### A target mean nearest-neighbour distance among crystals of three elements

This search asks which of 9 crystals of three elements has a mean nearest-neighbour distance of 2.23 Å, within 0.03 Å. We calculate the mean nearest-neighbour distance with PBE+rVV10L in VASP, one candidate at a time.

Each candidate comes with a known mean atomic mass, listed below.

| candidate | structure | mean atomic mass (u) |
|---|---|---|
| LaIr3Si2 | P6/mmm | 129 |
| Ga3Sb2P | P3m1 | 81 |
| Si5GeN8 | I-4 | 23 |
| LiPd2Ge | Heusler | 73 |
| TiTeS | P3m1 | 69 |
| HfNbC2 | P4/mmm | 74 |
| GaAlN2 | R3m | 31 |
| Zr3Ge4Sn | P-43m | 85 |
| Si5GeN8 | F-43m | 23 |

The search draws on a trend from earlier results: crystals of three elements with a higher mean atomic mass mostly have a larger mean nearest-neighbour distance. The search begins with Zr3Ge4Sn, which gives 2.67 Å. Too high, so we choose GaAlN2, whose mean atomic mass is lower at 31 u. Its result is 1.91 Å. To raise the value, the next candidate is TiTeS, with a higher mean atomic mass of 69 u. It gives 2.54 Å. The results so far and the search rule suggest that the wanted crystal should have a mean atomic mass between 31 u and 69 u. No untried candidate falls in this range, so the search stops here. Across three runs, the closest value is 2.54 Å, for TiTeS.